## Reaching a target strain normal to the plane in Al3As2P (P3m1) by adjusting the biaxial strain in the (0001) plane

Using r2SCAN in GPAW, we look for the biaxial strain in the (0001) plane that brings the strain normal to the plane of Al3As2P (P3m1) to -0.643 %, with a tolerance of 0.100 %. The available settings are limited to -2.4, -1.2, +1.2 and +2.4 %.

At -1.2 %, the first calculation yields 0.609 %.

Our current value is too high, and a crystal that is stretched in a plane usually gets thinner across it. The search therefore moves to +1.2 %, which gives -0.583 %.

The result is close enough to the target, so we are done after two runs.